# Screening of crystals of space group C2/m by volume per atom

The aim is to identify which of 12 crystals of space group C2/m has a volume per atom of 11.248 Å³ within 0.700 Å³. Candidates are calculated one after another with PET-OMat-S in UPET 0.3.1.

For all candidates, the mean atomic mass is available in advance, as listed below.

```
candidate   mean atomic mass (u)
ZrO2                        41.1
Sn7TeSe6                   102.3
W5Mo                       169.2
SiSn                        73.4
Ti5Nb2N7                    37.4
Sc7AlN8                     28.4
YGaInP3                     61.1
Zr2Si3Sb                    64.7
Na2Cu2TeO6                  36.1
NiCu6                       62.9
Li2IrO3                     42.3
Pt6WMo2                    171.8
```

Among crystals of space group C2/m, earlier results show that the volume per atom is mostly larger where the mean atomic mass is higher. The candidates are chosen with this in mind.

The search starts with ZrO2, which gives 15.104 Å³. A lower mean atomic mass is sought in the next candidate because the last result lies above the target. This leads to Sc7AlN8, with 28.4 u, which gives 11.184 Å³. The target is thereby met within the tolerance, and this crystal is taken as the one looked for.